Finding the biaxial strain in the (0001) plane that gives Sc2AlGaO6 (P-6m2) a chosen band gap

We want to know the biaxial strain in the (0001) plane at which Sc2AlGaO6 (P-6m2) has a band gap of 5.23 eV, to within 0.01 eV. The runs below were done with G0W0@PBE in VASP 6.6.1. The crystal structures were relaxed beforehand with a different method, PBEsol. Calculations are available only at the following settings: -3.6, -2.4, -1.2 and 0 %.

The first run, at 0 %, gives 5.14 eV. The first run was made at an extreme setting, and the result was below the target. Only one side of the range is left to try. With -1.2 % the value is 5.23 eV. That is close enough to the target of 5.23 eV, and the search ends after two runs.